## How strain along [010] under uniaxial stress controls the mean nearest-neighbour distance of Na2IrO3 (C2/m)

At what strain along [010] under uniaxial stress does the mean nearest-neighbour distance of Na2IrO3 (C2/m) reach 2.1096 Å, within 0.0004 Å? Calculations with PBEsol in the unnamed plane-wave code answer this. Each run must use one of the listed settings. These are -2.4, -1.2, 0, +1.2 and +2.4 %.

The search begins at 0 %, with a result of 2.1126 Å. Our value is too high. Because stretching a crystal usually moves its atoms apart, the search moves toward −1.2 %. That run gives 2.1096 Å. The result matches 2.1096 Å within the tolerance. We stop here.